The task is to find, among 15 crystals of space group C2, a crystal whose volume per atom is 18.131 Å³, with a tolerance of 0.700 Å³. Each candidate is calculated in turn using PET-OMat-S in UPET. For each candidate we already know the mean atomic mass, as listed below.

| candidate | mean atomic mass (u) |
|---|---|
| Al2GaIn2P5 | 50.8 |
| Ti4Si7Ge | 38.4 |
| Si2SnO6 | 30.1 |
| Al8Ni2PtRu | 52.4 |
| Sc3B5N8 | 18.8 |
| Al2Ga2SbAsP2 | 56.5 |
| Ta3NbP4 | 95.0 |
| Cs2AlGaS4 | 61.3 |
| Ga5As3N2 | 60.1 |
| Ge7SnPb6 | 133.6 |
| Pd5Pt3Mo4 | 125.1 |
| Cd2CuAg3Sn2Se8 | 92.6 |
| Cd2Sn2As3P | 89.7 |
| Cd4P6ICl | 66.5 |
| TiMoSi2Ge2 | 57.5 |

For crystals of space group C2, previous results indicate that the volume per atom is mostly larger where the mean atomic mass is higher. The search makes use of this when choosing the next crystal.

1. Starting with TiMoSi2Ge2, we obtain a volume per atom of 14.727 Å³.
2. The result is below the target. We therefore move to a higher mean atomic mass and take Cd4P6ICl (66.5 u), which gives 24.117 Å³.
3. The last two results, taken on a straight line, point to a mean atomic mass of about 60.8 u. We therefore take Cs2AlGaS4, whose mean atomic mass of 61.3 u is nearest, and obtain 32.789 Å³.
4. Contrary to the rule of thumb, Cs2AlGaS4 takes us further from the target. Clearly mean atomic mass is not the only factor, and we continue. Since the value exceeds the target, the next candidate should have a lower mean atomic mass. This is Ga5As3N2, at 60.1 u, which yields 18.006 Å³.

The result fits the target, so this is the crystal in question. In all, four runs were made.